Ga2TeS2 (I4_1md): adjusting share of Ga replaced by Al to reach a set formation energy

Goal: a formation energy of −0.90 eV/atom (within 0.02 eV/atom) for Ga2TeS2 (I4_1md), reached by changing the share of Ga replaced by Al. Calculations were done with PBEsol in SIESTA. Runs were only possible at 0, 25, 50, 75 and 100 %.

The first run, at 50 %, gave −0.75 eV/atom.

Too high. With only one point the direction was unclear, so we ran a second calculation at 100 %, which gave −0.90 eV/atom.

The value was within the tolerance, so we stopped after two runs.